This brief records a search for the biaxial strain in the (0001) plane that brings the strain normal to the plane of GaIn5P6 (P3m1) to 0.567 %, to within 0.100 %, using PBEsol as implemented in VASP. The admissible settings are limited to -2, -1, +1 and +2 %.

The search begins at -2 %, which gives 1.097 %. At this stage the result is too high. It is known that a crystal that is stretched in a plane usually gets thinner across it. The search therefore moves to -1 %, where the value is 0.540 %. With this result inside the tolerance, the search stops.